This section looks at the formation energy of Sr3Ca3Hg4 (Amm2). We look for the share of Sr replaced by Ba where it equals -0.426 eV/atom, within 0.001 eV/atom. All runs use MACE-MPA-0 in MACE. The runs are limited to 0, 33.3, 66.7 and 100 %.

We begin with a run at 0 %. It gives -0.455 eV/atom. The search started at one end of the range, and the result was too low. That leaves only the settings on one side. I chose 33.3 % for the next run. The result was -0.443 eV/atom.

A linear estimate from the last two runs gives about 80 %. The closest setting we have is 66.7 %. The run there gives -0.434 eV/atom. We draw a straight line through the last two results. It meets the target at about 96 %. So we run at 100 %, the closest available setting, and get -0.426 eV/atom. This meets the target. The setting is 100 %, and the value is -0.426 eV/atom. The search took four runs.